At which strain along [100] under uniaxial stress does Si5GeSn2 (Cm) attain a volume per atom of 23.950 Å³ within 0.020 Å³? I address this question with MACE-MPA-0 in MACE. I could only run calculations at -2, -1, 0, +1 and +2 %, so the answer is restricted to these settings.

I begin at 0 %, where I find 24.175 Å³. At this point my result was too high. It is known that stretching a crystal usually gives it more volume, so the next setting I chose was -2 %, and it yielded 23.936 Å³. This is close enough to 23.950 Å³ to meet the tolerance, and I stopped there. An interpolation between the runs places exactly 23.950 Å³ near -1.88 %.